Using PBEsol in VASP, we looked for the biaxial strain in the (001) plane at which the density of BaCaNb2O6 (P4/mmm) equals 5.982 g/cm³ to within 0.010 g/cm³. Only the settings -3, -2, -1 and 0 % are available for runs, so the search is limited to these.

A first run at -1 % comes out at 5.900 g/cm³.

Our current value is too low. Physics points the way here: stretching a crystal usually lowers its density. Following that, we moved to -3 % and obtained 6.070 g/cm³.

Drawing a straight line through the last two results puts the target near -2.0 %, so we run at -2 %, the closest setting available, and get 5.982 g/cm³.

This meets the tolerance, and the search is finished.